Matching a target mean nearest-neighbour distance within a set of crystals that contain vanadium

Using AM05 in Quantum ESPRESSO, we went through 11 crystals that contain vanadium one candidate at a time, looking for one with a mean nearest-neighbour distance of 2.46 Å, within 0.02 Å. For guidance we list the known mean atomic mass of each candidate:

```
candidate,structure,mean atomic mass (u)
VFe,CsCl type,53.4
NbVN2,P-6m2,43.0
Sr2VReS6,Fm-3m,60.5
V3Pb,Pm-3n,90.0
ZrVC2,P-6m2,41.5
TaV2,cubic Laves,94.3
NbVC2,R-3m,42.0
VFeP,half-Heusler,45.9
NbVC,P3m1,52.0
V3Ge,Pm-3n,56.4
VFeSb,half-Heusler,76.2
```

We are guided by earlier results for crystals that contain vanadium, in which a higher mean atomic mass mostly came with a larger mean nearest-neighbour distance. We begin with NbVC2, whose mean nearest-neighbour distance comes out at 2.12 Å. Being below the target, this calls for a candidate with a higher mean atomic mass. VFeSb, at 76.2 u, gives 2.47 Å. VFeSb gives 2.47 Å, close enough to 2.46 Å, and is the answer after two runs.